For SiO2 (Ima2), the gap between filled and empty levels should reach 0.645 eV, give or take 0.030 eV. The setting varied is the share of O replaced by N, and each run uses PBEsol in Quantum ESPRESSO. Runs are available only at the following settings: 0, 4.17, 6.25 and 12.5 %.

Starting at 6.25 %, the calculation gives 0.704 eV. Too high so far. To find out which way to move, a second run is done at 4.17 %, with a result of 0.772 eV. That moved away from the target. The next run therefore goes to the other side, to 12.5 %, and gives 0.633 eV. That falls within the tolerance, which completes the search in three runs. An interpolation between the runs puts the point of exactly 0.645 eV at about 11.44 %.